This search looks for the biaxial strain in the (001) plane that gives Cu2S (I4_1/amd) a density of 5.74 g/cm³, allowing 0.01 g/cm³. All runs are done in UPET with PET-MAD-S 1.6. Runs are possible only at the following settings: 0, +0.75, +1.5 and +2.25 %.

A first calculation at 0 % gives 5.85 g/cm³. The current value is too high. Since stretching a crystal usually lowers its density, the next run moves to +1.5 %, which gives 5.77 g/cm³. By a linear estimate through the last two points, the target lies at about +2.06 %. The next run uses +2.25 % and yields 5.74 g/cm³. That lies within the tolerance, so no further run is needed. Total: three runs.